I am searching for the biaxial strain in the (100) plane that brings the strain normal to the plane of Al3InPd2 (Fmm2) to 1.585 %, within 0.100 %. Each run is a MACE-MPA-0 calculation in MACE 0.3.16. My runs have to be done at one of -2, -1, +1 and +2 %.

I started at +1 % and got −0.611 %. So far the result is too low. I know that a crystal that is stretched in a plane usually gets thinner across it, so the next setting to try was −1 %. It gave 0.728 %. Drawing a straight line through the last two points puts the target near −2.3 %. At −2 %, the nearest available, the result is 1.599 %. That matches 1.585 % within tolerance. Done.